## Finding the share of Al replaced by Ga that gives Al2AsP (Pmc2_1) the wanted density

We're searching for the share of Al replaced by Ga that gives Al2AsP (Pmc2_1) a density of 4.8 g/cm³, plus or minus 0.1 g/cm³, by running PBEsol in VASP at several settings. Runs exist for 0, 25, 50, 75 and 100 %. Those are the only settings we can pick from.

We start at 25 % and get 3.5 g/cm³. We're below the target, and from one run we can't see which way to go. The next run, at 50 %, gives 3.9 g/cm³.

We moved in the right direction but fell short, so the next run is further on, at 75 %, giving 4.3 g/cm³. Right direction, not far enough. So we continue to 100 % and get 4.8 g/cm³. At 100 %, with 4.8 g/cm³, we're within the tolerance, and we can stop after four runs.